## The ionisation energy of films that contain arsenic and the choice of a candidate

Calculations with PBEsol in VASP 6.6.1, made for one candidate at a time, are to find which of 12 films that contain arsenic has an ionisation energy of 5.35 eV, within 0.02 eV. Earlier calculations give the mean nearest-neighbour distance of each candidate, as listed below.

| candidate | crystal structure | film | mean nearest-neighbour distance (Å) |
|---|---|---|---|
| Al2Ga2SbAsP2(010) | Cm | 6.0 Å | 2.40 |
| Al3Ga2As2P3(010) | Cm | 3.9 Å | 2.32 |
| In2AsP(11-20) | R3m | 6.3 Å | 2.56 |
| ZnSiSbAs(11-20) | – | 8 Å, As at the surface | 2.40 |
| Ga5Sb4As(100) | I-4 | 9.5 Å | 2.61 |
| Al4InAs3P2(11-20) | R3m | 6.0 Å | 2.41 |
| AlAs(110) | zinc blende | 14.1 Å | 2.45 |
| Ga2In2As3P(010) | Cm | 10.3 Å | 2.45 |
| RuAs2(010) | Pnnm | 12.3 Å | 2.40 |
| In2AgAsSe2(100) | I-4m2 | 4.3 Å | 2.54 |
| In3AsPN(11-20) | P3m1 | 4.0 Å | 2.29 |
| Al3In2SbAs4(11-20) | R3m | 6.3 Å | 2.50 |

Earlier results for films that contain arsenic show that those with a larger mean nearest-neighbour distance mostly have a lower ionisation energy. This relation guides the choice among the candidates.

In2AgAsSe2(100) is taken first, with a result of 4.64 eV. Since the value is too low, In3AsPN(11-20) is chosen next for its smaller mean nearest-neighbour distance of 2.29 Å. It yields 5.36 eV. This crystal is therefore the one sought, and the search ends.